Which of 9 crystals that contain gallium has a maximum zone-centre phonon frequency without LO shift of 306.2 cm⁻¹, within 20.0 cm⁻¹? We calculate the maximum zone-centre phonon frequency without LO shift one candidate at a time with PBE in the unnamed plane-wave code. Each candidate's mean atomic mass is given here:

| candidate | structure | mean atomic mass (u) |
|---|---|---|
| Ga2O3 | C2/m | 37 |
| Ga3InN4 | Cm | 48 |
| Ga5As2P3 | R3m | 59 |
| BaSrGa4 | Pmmm | 84 |
| AlGaO3 | C2/m | 29 |
| LuGa3 | Cu3Au type | 96 |
| Al3GaSe6 | R3 | 62 |
| YGaO3 | R32 | 41 |
| Ti2GaNi2P | R3m | 52 |

We use a trend from earlier results for crystals that contain gallium: where the mean atomic mass is higher, the maximum zone-centre phonon frequency without LO shift is mostly lower. We calculate Ga3InN4 first and get 641.9 cm⁻¹. Too high. Next is BaSrGa4, whose mean atomic mass is higher, at 84 u. The result is 207.1 cm⁻¹. The value is below the target. We move to a lower mean atomic mass and try Al3GaSe6 (62 u), which gives 322.3 cm⁻¹. This is the crystal we wanted. We stop here.